# Finding a crystal of the required band gap among crystals that contain hafnium

Which of these 15 crystals that contain hafnium comes to a band gap of 1.080 eV within 0.100 eV? Candidates are taken one at a time, with PBEsol calculations in CP2K. These runs used structures relaxed previously with r2SCAN.

Below, for each candidate, is its mean atomic mass, which is known beforehand.

```
candidate    structure  mean atomic mass (u)
ZrHfGe2O8         Amm2                 45.25
HfTiPd6         P4/mmm                108.11
HfSi3O8           C222                 32.56
HfTiMo2Si4        C2/m                 66.32
Zr2HfPb3O9        Cmmm                 75.10
ZrHfO4            Cmmm                 55.62
Hf6FeTeS           P-6                142.94
HfGeSe          P4/nmm                110.03
SrHfO3          P4/mbm                 62.82
HfMo2N3          P-3m1                 68.74
Hf3Ge3N8          R-3m                 61.82
HfCd4SiO8         P2/m                 56.01
ZrHfTiGeO8         I-4                 43.18
Hf3Nb2N5          R-3m                 79.13
Hf4CoIr3Sb4      P-43m                153.05
```

For crystals that contain hafnium, earlier data show a smaller band gap mostly accompanying a higher mean atomic mass. That trend informs which candidate comes next.

We begin with Hf3Ge3N8. Its band gap is calculated as 0.000 eV.

The value falls short, so we pick ZrHfTiGeO8, with a lower mean atomic mass of 43.18 u. Result: 3.196 eV.

The last two results, joined by a straight line, point to a mean atomic mass of about 55.52 u. Running ZrHfO4 (55.62 u), the nearest remaining, gives 3.521 eV.

The rule of thumb fails for ZrHfO4, whose result is further off than before. So more than mean atomic mass is at work here. Carrying on. As the result is above the target, the next candidate should have a higher mean atomic mass. HfCd4SiO8, at 56.01 u, comes out at 1.042 eV.

This crystal meets the target of 1.080 eV, so no further candidates need checking.